Among 10 crystals of space group R32, a crystal with a minimum optical phonon frequency of 113.25 cm⁻¹, within 5.00 cm⁻¹, is sought. Each minimum optical phonon frequency comes from a PET-OMat-S calculation in UPET 0.3.1, done one candidate after another. Earlier calculations give the bulk modulus for each candidate, as listed below.

```json
[
  {"candidate": "LaTi2PbO6", "bulk modulus (GPa)": 174.30},
  {"candidate": "Hf3Ti3N4", "bulk modulus (GPa)": 209.47},
  {"candidate": "W5Mo3", "bulk modulus (GPa)": 260.88},
  {"candidate": "VFeO3", "bulk modulus (GPa)": 181.40},
  {"candidate": "Sc5InN6", "bulk modulus (GPa)": 154.66},
  {"candidate": "Au5Bi", "bulk modulus (GPa)": 110.77},
  {"candidate": "Hf3Ga2W3", "bulk modulus (GPa)": 151.45},
  {"candidate": "Cr3Mo3Ge2", "bulk modulus (GPa)": 237.67},
  {"candidate": "Mo3PC2", "bulk modulus (GPa)": 282.81},
  {"candidate": "LiAgOs2O6", "bulk modulus (GPa)": 176.71}
]
```

The choice is guided by earlier results for crystals of space group R32: those with a higher bulk modulus mostly have a higher minimum optical phonon frequency.

First, Cr3Mo3Ge2 is calculated, giving 139.08 cm⁻¹. Since the result is too high, Hf3Ti3N4 is chosen for its lower bulk modulus (209.47 GPa). It gives 116.44 cm⁻¹. This is within the tolerance of the target, so this crystal is the one sought.